Question for this entry: at which strain along [001] under uniaxial stress does the volume per atom of AlCo (CsCl type) come to 11.327 Å³ (within 0.009 Å³)? I answer it with PBEsol runs in the unnamed code. Runs are possible at -2, -1, 0, +1 and +2 % and at no other setting.

Starting at +1 %, I get 11.289 Å³.

The current value is too low, and stretching a crystal usually gives it more volume. That points me to +2 %, which came out at 11.328 Å³.

Good enough: the result is within tolerance, and I made two runs in total.

Exactly 11.327 Å³ would come at about +1.97 %, interpolating between runs.